At what biaxial strain in the (001) plane does the net spin moment per atom of V3O5 (C2/c) reach 0.576 μB, to within 0.004 μB? This is answered with a series of LDA calculations in SIESTA. The geometries used here were obtained from an earlier relaxation with PBEsol. The workflow supports runs at the following settings only: -3, -2, -1 and 0 %.

We start at -2 %, which gives 0.530 μB. This is too low, and one run does not show which way to go, so a second run is made at 0 %. It gives 0.578 μB. That is within the tolerance of the target value, and no further runs are needed. For reference, interpolating between runs places exactly 0.576 μB at around -0.08 %.